**On the mean nearest-neighbour distance of crystals that contain zinc and the choice of a crystal with a set value**

Which of 14 crystals that contain zinc comes to a mean nearest-neighbour distance of 2.6445 Å, within 0.0300 Å, was determined through successive PBEsol calculations in VASP, one candidate per run.

The table below gives the known mean atomic mass of every candidate.

<table>
<tr><th>candidate</th><th>structure</th><th>mean atomic mass (u)</th></tr>
<tr><td>MgZn2Cd3Se2S4</td><td>P3m1</td><td>64.9</td></tr>
<tr><td>Hf4Zn3</td><td>P6/mmm</td><td>130.0</td></tr>
<tr><td>ZnAlInO4</td><td>Imma</td><td>38.7</td></tr>
<tr><td>SrHfZn4Sb4</td><td>P2/m</td><td>101.5</td></tr>
<tr><td>MgZnCd2Te4</td><td>P-42m</td><td>103.1</td></tr>
<tr><td>ZnCo5O8</td><td>F-43m</td><td>34.9</td></tr>
<tr><td>TiZnAg2O4</td><td>P-3m1</td><td>49.1</td></tr>
<tr><td>LiZn</td><td>CsCl type</td><td>36.2</td></tr>
<tr><td>Zn2NiCuS8</td><td>P-1</td><td>42.5</td></tr>
<tr><td>MgZn2HgO4</td><td>Pm</td><td>52.5</td></tr>
<tr><td>TiZn</td><td>CsCl type</td><td>56.6</td></tr>
<tr><td>ZnCo3Au3Pd</td><td>P4mm</td><td>117.4</td></tr>
<tr><td>Zn2Hg2SeS3</td><td>P3m1</td><td>88.4</td></tr>
<tr><td>ZnFe2Ni</td><td>P4/mmm</td><td>58.9</td></tr>
</table>

For crystals that contain zinc, earlier calculations indicate that the mean nearest-neighbour distance is mostly larger where the mean atomic mass is higher. The search made use of this. The search begins with ZnFe2Ni, which gives 2.4827 Å. This is too low, so a crystal with a higher mean atomic mass is taken next: MgZn2Cd3Se2S4, with a mean atomic mass of 64.9 u. It gives 2.4384 Å. For MgZn2Cd3Se2S4, the value went in the opposite direction to that expected, so the mean atomic mass alone does not determine the outcome. As the value is below the target, Zn2Hg2SeS3 is chosen next for its higher mean atomic mass of 88.4 u, and it gives 2.4057 Å. The result for Zn2Hg2SeS3 moved away from the target, contrary to the rule of thumb, which shows that the mean atomic mass is not the only factor. Since the value falls short of the target, the next candidate is ZnCo3Au3Pd, whose mean atomic mass is higher at 117.4 u. Its result is 2.6482 Å. This crystal is therefore the one that was sought, and the search ended there.